### Identification of a crystal with a prescribed maximum zone-centre phonon frequency without LO shift among crystals of space group Cm

To identify which of 14 crystals of space group Cm reaches a maximum zone-centre phonon frequency without LO shift of 682.84 cm⁻¹ within 20.00 cm⁻¹, the maximum zone-centre phonon frequency without LO shift is calculated candidate by candidate with PET-OMAD-S as implemented in UPET.

Values of the mean nearest-neighbour distance are available from earlier calculations for all candidates and are collected in the table below.

| candidate | mean nearest-neighbour distance (Å) |
|---|---|
| Pt3W2Ge | 2.645 |
| TaVSi2Ge2 | 2.609 |
| Al2In4Sb2AsP3 | 2.515 |
| Y3Sc2Al3N8 | 2.178 |
| BeCd4Te3Se2 | 2.551 |
| MgCd6Te6Se | 2.754 |
| ScBN2 | 1.565 |
| In4SbAs2P | 2.616 |
| Sr4IBr7 | 3.036 |
| YSc2AlN4 | 2.147 |
| Sc5InN6 | 2.132 |
| Al3In2Sb2P3 | 2.469 |
| Ga3B3Sb4As2 | 2.276 |
| W2GeSn3 | 2.766 |

Earlier results indicate that, within crystals of space group Cm, the maximum zone-centre phonon frequency without LO shift mostly falls as the mean nearest-neighbour distance rises: those with a larger mean nearest-neighbour distance have a lower maximum zone-centre phonon frequency without LO shift. The search was directed on this basis.

1. The search is begun with Al3In2Sb2P3, giving 409.61 cm⁻¹.
2. This result is too low, so a crystal with a smaller mean nearest-neighbour distance is taken next: Y3Sc2Al3N8, with a mean nearest-neighbour distance of 2.178 Å. It gives 688.23 cm⁻¹.

The target of 682.84 cm⁻¹ is reached within the tolerance, and the search was completed after two runs with this crystal.